The aim was to find the number of layers at which the electron affinity of CdH2O2 (P-3m1) reached 1.82 eV, within 0.01 eV. Calculations with HSE06@PBE in GPAW were used. The crystal structures had been relaxed with r2SCAN+rVV10 before these calculations. Runs were possible only at 1, 2, 3 and 4 layers.

Run 1 was made at 2 layers and gave 1.98 eV.

Too high, but one point did not fix the direction. A second run at 4 layers gave 2.08 eV.

Since the last step had moved away from the target, 1 layer was tried next, on the opposite side. It returned 1.82 eV.

As this lay within the tolerance, the search stopped here, having used three runs.